In this example we ask at which pressure the density of Ba2TiSnO6 (Fm-3m) reaches 6.589 g/cm³, within 0.020 g/cm³. We answer the question with calculations using optB88-vdW in SIESTA. The available settings are limited to 0, 2, 4, 6 and 8 GPa, and the answer must be sought among these.

We begin at 6 GPa and obtain 6.673 g/cm³. The value so far is too high. We know that pressure raises the density, so the next setting to try is 2 GPa. It gives 6.516 g/cm³.

The last two runs define a straight line, which crosses the target at approximately 3.9 GPa. At the nearest available setting, 4 GPa, we obtain 6.597 g/cm³. The value agrees with the target of 6.589 g/cm³ within the tolerance, which concludes the search after three runs.